The task is to find the biaxial strain in the (110) plane at which the Drude plasma energy of MgAg (CsCl type) reaches 8.490 eV, within 0.004 eV. This is determined by calculations with PBEsol in VASP 6.6.1. Permitted settings for the runs: 0, +0.8, +1.6 and +2.4 %.

The search starts at 0 %, with a result of 8.514 eV.

Run 1 was made at an extreme setting. Its result exceeds the target, which leaves the settings on one side as the only candidates. +0.8 % follows and yields 8.493 eV. The result is within the tolerance, so no further runs are needed. Total: two runs.